For Co6WMo (P-6m2), the maximum atomic spin moment should reach 0.620 μB, give or take 0.010 μB. The setting varied is the pressure, and each run uses r2SCAN in VASP. Runs are available only at the following settings: 0, 5, 10, 15 and 20 GPa.

The search starts at 5 GPa, which gives 0.730 μB. That is too high. One run does not show which way to go, so a second run follows at 10 GPa. It gives 0.624 μB. That falls within the tolerance, which completes the search in two runs.